Which of 11 films with (100) faces has an ionisation energy of 8.808 eV, to within 0.100 eV? To answer this, the ionisation energy is calculated candidate by candidate with HSE06@PBE, using GPAW 26.7.0. The crystal structures were taken from an earlier relaxation with r2SCAN. The following table lists the band gap of each candidate, as known from earlier calculations.

| candidate | crystal structure | film | band gap (eV) |
|---|---|---|---|
| AlInP2(100) | P-4m2 | 14.0 Å | 1.67 |
| ZrO2(100) | P4_2/nmc | 9.0 Å | 4.85 |
| Si3Ge(100) | Pmn2_1 | 3.9 Å, H-capped | 3.67 |
| BaTeS2(100) | P-42_1m | 14.4 Å | 2.04 |
| MgHg2Te3(100) | I-4m2 | 9.2 Å | 1.66 |
| TaAlO4(100) | C2/m | 5.8 Å | 6.31 |
| AlGa2N3(100) | Cmc2_1 | 14.2 Å | 3.63 |
| AlGa2As3(100) | Imm2 | 8.0 Å | 1.75 |
| Li2GePbS4(100) | I-42m | 9.7 Å | 2.73 |
| SrCl2(100) | Pnnm | 13.2 Å | 6.35 |
| Al3As2P(100) | I-4m2 | 6.0 Å | 1.01 |

Earlier results for films with (100) faces show that those with a larger band gap mostly also have a higher ionisation energy, and this guides the choice of the next candidate. The calculation for AlGa2As3(100), the first candidate, yields 5.486 eV. Because the last result is too low, we move to TaAlO4(100), whose band gap of 6.31 eV is larger. The calculation yields 8.861 eV. With this value inside the tolerance, the crystal sought has been found, and the search ends after two runs.